Tuning the band gap of ZnSe (zinc blende) by biaxial strain in the (111) plane

At which biaxial strain in the (111) plane does the band gap of ZnSe (zinc blende) come to 2.402 eV? The answer is found by calculations with HSEsol in VASP 6.6.1. A deviation of up to 0.008 eV is accepted. PBEsol was used for an earlier relaxation of the crystal structures. The available settings are limited to -1, 0, +1 and +2 %.

The starting setting is 0 %. The calculated value there is 2.381 eV. The target is higher than this result. A second point is needed to find the direction. At -1 %, the value is 2.400 eV. The result matches the target of 2.402 eV within the tolerance. No further runs are needed.